The question addressed here is at which biaxial strain in the (0001) plane the density of TaWSe2S2 (P3m1) comes to 9.11 g/cm³, allowing a deviation of 0.03 g/cm³. Calculations with PBE+D3(BJ), run in VASP 6.6.1, are used to answer it. Because runs are possible only at -4.5, -3, -1.5 and 0 %, any setting outside this list lies beyond what the data set can address.

A first calculation at -1.5 % returns 8.64 g/cm³. The value so far was too low, and since stretching a crystal usually lowers its density, the search moved to -3 %, which gave 8.87 g/cm³.

A straight line through the last two runs reaches the target at about -4.6 %. The nearest available setting is -4.5 %, and the run there gives 9.10 g/cm³. That result lies close enough to the target of 9.11 g/cm³, and no further runs were needed.